## Adjusting thickness of a film with (11-20) faces to reach a set surface energy for Cu3Au (R-3m)

Task: find the thickness of a film with (11-20) faces at which the surface energy of Cu3Au (R-3m) reaches 1.50 J/m², within 0.01 J/m². Calculations use PBEsol in VASP 6.6.1. The available settings are limited to 4, 5.4, 6.7 and 8.1 Å, and no runs are possible in between.

The first run, at 6.7 Å, gives 1.42 J/m². Since the value is too low and one run does not show the trend, the next run is at 5.4 Å. Result: 1.46 J/m².

Correct direction, insufficient step. Continuing to 4 Å gives 1.50 J/m². This agrees with the target within tolerance, which ends the search.